**Finding the biaxial strain in the (001) plane that gives TiRu2W (P4/mmm) the wanted Fermi velocity**

Goal: find the biaxial strain in the (001) plane at which the Fermi velocity of TiRu2W (P4/mmm) reaches 5.02 ×10⁵ m/s, within 0.05 ×10⁵ m/s. Calculations with r2SCAN in GPAW answer this. Runs are possible only at -4.5, -3, -1.5 and 0 %.

At 0 % the result is 4.65 ×10⁵ m/s. Since the first run was at the end of the range and already came out too low, the search can move in one direction only. −1.5 % gives 4.99 ×10⁵ m/s. Close enough to 5.02 ×10⁵ m/s, and the search stops here.